The question considered here is which share of In replaced by Ga gives ScIn3O6 (R3) a volume per atom of 10.394 Å³, to within 0.100 Å³. It is answered with WC calculations carried out in SIESTA 5.4.2. The set of settings at which calculations were possible is limited to 0, 33.3, 66.7 and 100 %.

A first run is made at 33.3 %, giving 11.851 Å³. As the value is too high and the direction of change is not yet known, a further calculation is performed at 66.7 %. It gives 10.985 Å³. The last two results, joined by a straight line, indicate a setting of about 89 %. The next run uses the closest available value, 100 %, and gives 10.325 Å³. Since this agrees with the target of 10.394 Å³ to within the tolerance, the search concludes after three runs.